At which strain along [111] under uniaxial stress would the minimum direct gap of ZnTe (zinc blende) come to 2.145 eV, within 0.010 eV? We answered this with HSE06 runs in VASP. The geometries used here came from an earlier relaxation with PBEsol. Runs were possible only at 0, +1, +2 and +3 %.

The search began at 0 %, with a result of 2.283 eV. Because the first run, at an extreme setting, already gave a value that was too high, the search could only move in one direction. +2 % came next and gave 2.150 eV. The value was within the tolerance, which ended the search.